Task: find the strain along [11-20] under uniaxial stress that brings the transverse strain of GaSb (wurtzite) to -0.232 %. The result may deviate by 0.060 %. We compute with SevenNet-l3i5 in SevenNet. Only the following settings can be computed: -2.4, -1.2, +1.2 and +2.4 %.

A run at +2.4 % comes first. It returns -0.551 %.

The value so far is too low. We know that a crystal that is stretched in one direction usually shrinks across it. The next setting is therefore +1.2 %. It gives -0.273 %. That lies within the tolerance. The search took two runs.